The goal is a crystal with a volume per atom of 23.3 Å³, within 1.0 Å³, from a pool of 10 crystals that contain magnesium. Calculations with PBEsol, run in GPAW 26.7.0, check the candidates one by one.

The mean atomic mass of every candidate is already known and listed below.

```
candidate    structure  mean atomic mass (u)
MgZn3O4          P-4m2                 35.56
MgCu2SnSe4       I-42m                 73.25
MgAg         CsCl type                 66.09
Mg2ScCuS4        I-42m                 35.67
Mg3Sn2As2O2     I4/mmm                 54.69
MgZnHg2Te4         I-4                125.16
Mg2AsCl           P3m1                 39.75
MgZn2Pb3Te6       P3m1                128.52
MgZn5O6             R3                 37.27
CaMgTe2           P3m1                 79.90
```

Within crystals that contain magnesium, earlier results link a higher mean atomic mass to a larger volume per atom in most cases. That link steers the choice. The search starts with MgZn3O4, whose volume per atom turns out to be 11.8 Å³. That is too low, so the next candidate should have a higher mean atomic mass: MgCu2SnSe4, at 73.25 u. It gives 23.7 Å³. The value lies within the tolerance, which makes this crystal the answer to the search.